The search concerns SnBiPS6 (R3): which biaxial strain in the (0001) plane gives a mean nearest-neighbour distance of 2.362 Å, within 0.001 Å? It is carried out with r2SCAN+D3(BJ) in VASP 6.6.1. Calculations are possible at -1.5, 0, +1.5 and +3 % and at no other setting.

First, +3 % is tried, giving 2.364 Å.

The value so far is too high. Since stretching a crystal usually moves its atoms apart, +1.5 % was run next. It gave 2.357 Å. No setting meets the target. The results for the neighbouring settings +1.5 % and +3 % bracket 2.362 Å, yet both fall outside the tolerance. +3 % comes closest, at 2.364 Å. A straight line between the two results reaches the target near +2.6 %.